Target: a density of 6.64 g/cm³, within 0.30 g/cm³, among 13 crystals of space group I-4m2 that contain carbon. Each candidate is calculated in turn with PET-OMAD-S in UPET.

Each candidate's mean atomic mass is available beforehand, as listed here.

```json
[
  {"candidate": "Ge3Sn5C2", "mean atomic mass (u)": 83.55},
  {"candidate": "ZrHfCN", "mean atomic mass (u)": 73.93},
  {"candidate": "La2H2C", "mean atomic mass (u)": 58.37},
  {"candidate": "Ge4SnC", "mean atomic mass (u)": 70.21},
  {"candidate": "Ta3NbSi4C8", "mean atomic mass (u)": 52.76},
  {"candidate": "TiTa2NbC4", "mean atomic mass (u)": 68.84},
  {"candidate": "Y2H2C", "mean atomic mass (u)": 38.37},
  {"candidate": "TiNbCN", "mean atomic mass (u)": 41.70},
  {"candidate": "TiSiC", "mean atomic mass (u)": 29.32},
  {"candidate": "Si5C", "mean atomic mass (u)": 25.41},
  {"candidate": "TaSi2C3", "mean atomic mass (u)": 45.53},
  {"candidate": "Si3GeC2", "mean atomic mass (u)": 30.15},
  {"candidate": "Sc2H2C", "mean atomic mass (u)": 20.79}
]
```

For crystals of space group I-4m2 that contain carbon, earlier results link a higher mean atomic mass to a higher density in most cases. The choice of candidates follows that trend.

1. A first calculation for TiTa2NbC4 returns 10.67 g/cm³.
2. With the result too high, the search moves to Y2H2C, whose mean atomic mass is 38.37 u, a lower value. It yields 2.99 g/cm³.
3. From the last two results, a linear estimate calls for a mean atomic mass of roughly 52.85 u. Next is Ta3NbSi4C8, with 52.76 u, returning 7.19 g/cm³.
4. Drawing a straight line through the last two points places the target near a mean atomic mass of 50.88 u. TaSi2C3 (45.53 u) is nearest among those left and gives 6.52 g/cm³.

Target of 6.64 g/cm³ met. This crystal is the one the search was after.